**Screening crystals of 5 elements for a target band gap**

Among 12 crystals of 5 elements, we look for a band gap of 0.7 eV, within 0.1 eV, and run r2SCAN+D3(BJ)-ATM in the unnamed code on one candidate at a time. Previous calculations supply the volume per atom for each candidate, listed here.

```
candidate,volume per atom (Å³)
ZrTi2NbSi6Ge2 (C222),15.0
BaSrZrHfO6 (P4_2/mmc),14.3
CuH12C4N20F2 (P4nc),9.0
KLaZrSnO6 (I4/mmm),13.6
BaNaTiBiO6 (F-43m),13.2
Zn3Ga3SbAs2S3 (Cm),22.0
K2La2Zr3SnO12 (I4mm),13.8
Cs4GeSnI7Cl5 (P1),39.0
AlGaIn2Sb3As (Cm),30.0
HfSiGeSnO8 (Imm2),10.4
Zn3Ga3Sb2AsS3 (Cm),23.0
SrCaZrTiO6 (P-42c),12.5
```

Earlier results for crystals of 5 elements show that those with a larger volume per atom mostly have a smaller band gap. This guides the choice of candidates.

For K2La2Zr3SnO12, the first candidate, we obtain a band gap of 3.7 eV. The result exceeds the target. We therefore pick AlGaIn2Sb3As, whose volume per atom is larger at 30.0 Å³, and obtain 0.5 eV. Too low. The next candidate, Zn3Ga3Sb2AsS3, has a smaller volume per atom (23.0 Å³) and yields 0.7 eV. That matches the target of 0.7 eV, and the search stops after three runs.